**Search over biaxial strain in the (0001) plane for a target density of AlGa3P4 (R3m)**

We search for the biaxial strain in the (0001) plane that brings the density of AlGa3P4 (R3m) to 3.52 g/cm³ ± 0.01 g/cm³, using PBE in VASP. No settings other than -1.2, 0, +1.2 and +2.4 % can be run.

Starting from −1.2 % gives 3.65 g/cm³. Because stretching a crystal usually lowers its density, a value that is too high points to 0 % as the next setting. That run gives 3.58 g/cm³.

A straight line through the two latest results crosses the target at roughly +1.0 %. With +1.2 % as the nearest available setting, the run gives 3.52 g/cm³. This is within the tolerance, so the search ends after three runs.

The table gives every run in the order of execution.

| strain (%) | density (g/cm³) |
|---|---|
| −1.2 | 3.65 |
| 0 | 3.58 |
| 1.2 | 3.52 |